The target is a lattice parameter a of 3.667 Å for ReO3 (ReO3 type), within 0.004 Å. The setting to vary is the pressure. Each run uses PBEsol in the unnamed plane-wave code. We can run the calculation at 0, 5, 10 and 20 GPa, and at no other setting.

First run: at 0 GPa, the value is 3.747 Å. The value so far is too high. We know that pressure usually shortens the lattice parameters. The next setting is therefore 5 GPa. It gives 3.724 Å.

The linear estimate from the last two runs is about 17.4 GPa. We run the nearest setting, 20 GPa. The result is 3.665 Å. The target of 3.667 Å is met within the tolerance. The search stops here.